Which of 10 crystals that contain germanium has an electronic permittivity of 3.28, within 0.20? To answer this, the electronic permittivity was calculated for one candidate at a time with r2SCAN+D3(BJ)-ATM in the unnamed plane-wave code. The band gap of each candidate, known from earlier calculations, is listed in the following table.

| candidate | structure | band gap (eV) |
|---|---|---|
| MgGeO3 | R-3 | 4.925 |
| GeO2 | Pbcn | 2.882 |
| SiGeO4 | P1 | 5.199 |
| Si2GeN4 | Imma | 2.509 |
| Zr3Ge3N8 | Imm2 | 1.157 |
| TiGeO4 | I-4m2 | 2.829 |
| ZnGeO3 | R-3 | 3.243 |
| Zr2SiGeO8 | I-4m2 | 5.265 |
| Mg2SiGeP4 | I-4 | 1.696 |
| Sr2HfGeO6 | Fm-3m | 5.393 |

In earlier results for crystals that contain germanium, a larger band gap usually came with a lower electronic permittivity. Candidates were selected with this in mind. First in line is SiGeO4, yielding 2.15. Below target. Next is MgGeO3, chosen for its smaller band gap (4.925 eV), with the result 3.37. Hence this crystal is the one being looked for, and no further candidates need to be examined.